Goal: the pressure at which InBr (Cmcm) has a band gap of 0.72 eV, within 0.04 eV. Calculations with PBE in GPAW 26.7.0. Geometries come from an earlier relaxation with r2SCAN. Only 0, 1.5, 3 and 4.5 GPa are available as settings.

Beginning at 0 GPa: 1.04 eV. Too high at the first run, which used the outermost setting. The next run therefore uses 1.5 GPa and gives 0.70 eV. This lies within tolerance. No further runs are needed. By interpolation between runs, 0.72 eV itself lies at about 1.41 GPa.